The question here is which biaxial strain in the (0001) plane gives Sr3CoIrO6 (R-3c) a density of 6.558 g/cm³, within 0.020 g/cm³. We calculate the density with PBEsol, using VASP 6.6.1. Our runs are limited to the settings 0, +1.5, +3 and +4.5 %.

We begin with a run at 0 %, which gives 6.992 g/cm³.

So far the result is too high. We know that stretching a crystal usually lowers its density. This points to +3 %, which yields 6.699 g/cm³.

A straight line through the last two runs reaches the target at about +4.4 %. The nearest available setting is +4.5 %, which gives 6.556 g/cm³.

Since the value is within the tolerance, the search ends.